**Setting the volume per atom of SrTiO3 (cubic perovskite) by uniaxial strain along z**

Which uniaxial strain along z gives SrTiO3 (cubic perovskite) a volume per atom of 12.36 Å³? A deviation of up to 0.02 Å³ is accepted. The volume per atom is calculated with PBE in the unnamed plane-wave code. Only 0, +0.6, +1.2, +1.8, +2.4 and +3 % are open to calculation.

We start at 0 % and get 12.20 Å³.

Current value: too low. Because stretching a crystal usually gives it more volume, we move to +1.2 %. Result: 12.35 Å³.

That is within the tolerance, so no further run is needed. Total: two runs.